Finding the biaxial strain in the (111) plane at which LaTe (rock salt) reaches a given electron–phonon coupling constant

This search looked for the biaxial strain in the (111) plane that brought the electron–phonon coupling constant of LaTe (rock salt) to 0.32, with a tolerance of 0.01, using PBEsol in the unnamed code. Calculations could be carried out only at -4.5, -3, -1.5 and 0 %.

At 0 %, the first run gave 0.41.

A value that was too high came from the first run, which had used the setting at the end of the range. The search therefore continued with −1.5 % on the only side left, and this run gave 0.37.

A straight line through the last two runs reached the target at about −3.4 %. The nearest setting available was −3 %, which gave 0.34.

The last two runs, joined by a straight line, pointed to about −4.0 %. At −4.5 %, the closest available setting, the result was 0.32.

This met the tolerance, and no further runs were needed. In total, four runs were made.

The runs are tabulated below in the order in which they were performed.

| strain (%) | electron–phonon coupling λ |
|---|---|
| 0 | 0.41 |
| −1.5 | 0.37 |
| −3 | 0.34 |
| −4.5 | 0.32 |